This brief records a search for the shear strain between [010] and [100] that brings the band gap of HfSeS (C2/m) to 0.346 eV, to within 0.004 eV, using PBE+D3(BJ) as implemented in VASP. Calculations are available only at the following settings: 0, +1.2, +2.4 and +3.6 %.

The run at 0 % returns 0.403 eV.

An extreme setting was used for the first run, and the resulting value exceeded the target. The remaining settings all lie on one side of it. Of these, +2.4 % came next and gave 0.347 eV.

This meets the target within the tolerance. The search concludes after two runs.